**Screening crystals of two elements by maximum atomic spin moment**

This part looks for a crystal among 11 crystals of two elements whose maximum atomic spin moment is 1.165 μB, with a tolerance of 0.060 μB. Candidates are calculated one after the other with BLYP, using VASP. A separate method, PBEsol, was used to relax the crystal structures before these calculations were made.

The following table shows the density of states near the Fermi level of the candidates, which is known from earlier calculations.

| candidate | structure | DOS within 0.2 eV of the Fermi level (states/eV per atom) |
|---|---|---|
| Fe2Si | P6_3/mmc | 0.984 |
| FeNi | P4/mmm | 0.642 |
| CrTe | NiAs type | 0.737 |
| Fe2B | I4/mcm | 0.816 |
| Ti3Fe5 | Im-3m | 0.633 |
| Fe3Sn | P6_3/mmc | 0.656 |
| Fe2C | Pnnm | 0.823 |
| FeGe | P6/mmm | 0.799 |
| FeB | Pnma | 0.809 |
| FeGe | P2_13 | 0.865 |
| AuIr | WC type | 1.328 |

Earlier results for crystals of two elements show that those with a higher density of states near the Fermi level mostly have a lower value of the maximum atomic spin moment. This was used to guide the choice of candidates.

The first candidate is Fe2C, and its maximum atomic spin moment comes out as 1.554 μB.

The value is too high. The next choice is therefore FeGe (P2_13), which has a higher density of states near the Fermi level of 0.865 states/eV per atom, and its result is 1.106 μB.

With this value inside the tolerance, this crystal is the one that was looked for.